Here the goal is an ionisation energy of 7.349 eV, to within 0.100 eV, and the candidates are 8 films that contain silicon. Using HSE06@PBE in GPAW, we calculate them one at a time. The structures themselves were not relaxed in these calculations. That step had been done earlier with PBEsol.

The band gap of every candidate is known from previous calculations. Here they are:

| candidate | crystal structure | film | band gap (eV) |
|---|---|---|---|
| SiC(110) | zinc blende | 7.7 Å, H-capped | 3.03 |
| ZrSiO4(110) | F-43m | 5.8 Å | 3.05 |
| SiGeN2O(001) | P2_1 | 19.3 Å | 4.26 |
| Mg2Si(111) | – | 15 Å, Mg at the surface | 0.89 |
| Si2CN4(100) | Aea2 | 8.3 Å | 5.04 |
| SiGeAs2O(010) | Cc | 12.7 Å | 1.52 |
| Cs2SiF6(110) | Fm-3m | 12.5 Å | 8.59 |
| SiGeSn2O8(100) | Cmm2 | 9.6 Å | 2.55 |

Among films that contain silicon, a larger band gap has mostly gone together with a higher ionisation energy in earlier results. That helps decide which candidate to try.

1. Our first calculation, for Cs2SiF6(110), gives 9.661 eV.
2. That is too high, so the next pick has a smaller band gap: Si2CN4(100), at 5.04 eV. It gives 7.392 eV.

This is the crystal we were looking for.